Among 14 crystals of space group P-3m1, we look for a Debye temperature of 281 K, within 20 K. Calculations with PBEsol in Quantum ESPRESSO 7.5 test the candidates one after another.

We already have the mean atomic mass for all candidates:

```
candidate  mean atomic mass (u)
BaCd2As2                  102.4
MgCd2F6                    40.3
Hf2TaC2N                   96.0
MgAl2C2                    20.5
Zr2HfCN2                   66.8
KAu3Se2                   131.3
SrCd2Sb2                  111.2
HfTi2N3                    52.7
SrIn2H2                    63.9
Pb6SeS5                   123.5
Al3CoRh2                   57.6
WMoC2                      76.0
SrCd2As2                   92.5
CaCd2As2                   82.9
```

Among crystals of space group P-3m1, a higher mean atomic mass mostly goes with a lower Debye temperature. Earlier results show this. We use it to pick the next candidate. The first candidate is HfTi2N3. Its Debye temperature comes out at 705 K. That is too high. So a crystal with a higher mean atomic mass comes next: SrCd2Sb2, whose mean atomic mass is 111.2 u. It gives 184 K. Draw a straight line through the last two results. It reaches the target near a mean atomic mass of 100.3 u. The closest remaining candidate is BaCd2As2 (102.4 u), which gives 234 K. Next comes a linear estimate: a mean atomic mass of about 94.1 u. That points to SrCd2As2, whose mean atomic mass is 92.5 u. It gives 251 K. A straight line through the last two results puts the target at a mean atomic mass of about 75.0 u. Of those left, WMoC2 comes nearest, at 76.0 u. It gives 678 K. The value is above the target. Next is CaCd2As2, with a higher mean atomic mass of 82.9 u. It gives 268 K. That is close enough to 281 K. The search ends after six runs.